### Screening crystals of three elements for a set value of formation energy

Which of 14 crystals of three elements has a formation energy of -3.09 eV/atom, within 0.10 eV/atom? The formation energy is calculated with PBEsol in GPAW 26.7.0, one candidate at a time. The table gives the known mean atomic mass for every candidate.

```
candidate         structure  mean atomic mass (u)
Al2Ni7Sn2             P-6m2                    64
Y5InN6                 C2/m                    54
Hf3VO8                 Immm                    60
ZnNiW6                 Pm-3                   153
AlGaRu2             Heusler                    75
YNiSb          half-Heusler                    90
CsZnBr3            P6_3/mmc                    88
Ni2CuSn                 R3m                    75
FeSbO4                I-4m2                    40
Si3Ge4Sn                 Cm                    62
Ti3Ru7W3                R3m                   108
NbInO4                 P2/c                    45
CaTiO3     cubic perovskite                    27
CdCuGe                 Ima2                    83
```

The choice is guided by earlier results for crystals of three elements. In these, a higher mean atomic mass mostly accompanies a higher formation energy.

1. The first candidate is CsZnBr3. Its formation energy comes out as -1.40 eV/atom.
2. This is too high, so a crystal with a lower mean atomic mass is next: FeSbO4, with 40 u. It gives -1.35 eV/atom.
3. The rule of thumb fails for FeSbO4, whose result moved away from the target. The mean atomic mass is therefore only a partial guide, and the search continues. Since the value is too high, the search moves to a lower mean atomic mass. CaTiO3, with 27 u, gives -3.16 eV/atom.

The target was -3.09 eV/atom. This crystal meets it within the tolerance, so the search stops here.